Selection from crystals that contain hafnium for a given volume per atom

Goal: among 14 crystals that contain hafnium, one with a volume per atom of 11.822 Å³, within 0.200 Å³. Candidates run one by one with PET-OMAD-S+D3(BJ) in UPET. Mean atomic mass is known for all candidates and listed here:

| candidate | structure | mean atomic mass (u) |
|---|---|---|
| HfC | zinc blende | 95 |
| Zr2HfGeO8 | P-4m2 | 47 |
| HfO2 | rutile | 70 |
| ZrHfSi2Se2 | Imma | 81 |
| HfSn3O8 | Pmmm | 55 |
| ZrHfGe2O8 | Pmmm | 45 |
| Hf2SN2 | P-3m1 | 83 |
| Sr2ZrHfO6 | Fm-3m | 54 |
| Zr2HfTiO8 | Cmm2 | 45 |
| Hf2SiN4 | I-42d | 63 |
| HfGe3O8 | C2/m | 44 |
| NaSrHfBiO6 | F-43m | 59 |
| ZrHf2TiO8 | Amm2 | 52 |
| Ba2HfTiO6 | P4/mmm | 60 |

Earlier results for crystals that contain hafnium show that those with a higher mean atomic mass mostly have a larger volume per atom. This guides the choice.

1. Start with HfC. Its volume per atom is 15.329 Å³.
2. This is too high, so a crystal with a lower mean atomic mass is taken next: HfO2, whose mean atomic mass is 70 u. It gives 12.222 Å³.
3. The last two results, joined by a straight line, reach the target at a mean atomic mass of approximately 67 u. The next candidate is therefore Hf2SiN4 (63 u), giving 11.899 Å³.

This is the crystal sought, found after three runs.